Target mean nearest-neighbour distance for LiCoO2 (R-3m): scan of biaxial strain in the (0001) plane

Calculations with PBEsol in VASP 6.6.1 determine the biaxial strain in the (0001) plane that brings the mean nearest-neighbour distance of LiCoO2 (R-3m) to 1.945 Å within 0.001 Å. Calculations can be run at -1.5, -0.75, 0, +0.75 and +1.5 % and at no other settings.

First run at 0 % gives 1.951 Å.

The value so far is too high. Since stretching a crystal usually moves its atoms apart, the next setting is -0.75 %, which gives 1.945 Å. The search is complete after two runs, as this result lies within tolerance.